**Finding the pressure that gives TiPtTe2Se2 (P-3m1) a chosen change in volume per atom**

For TiPtTe2Se2 (P-3m1), the task is to locate the pressure that gives a change in volume per atom of -6.7 %, with a tolerance of 0.2 %. The runs are done with rev-vdW-DF2 in VASP. The calculations can only be run at the following settings: 1, 2, 3 and 4 GPa.

At 3 GPa, the starting point, the result is -5.4 %. We are above the target, and with only one run the way forward is not clear. At 2 GPa the value is -3.9 %. A straight line through the last two runs reaches the target at about 3.9 GPa. The nearest setting available is 4 GPa, which gives -6.8 %. This result is close enough to the target of -6.7 %, and the search stops after three runs.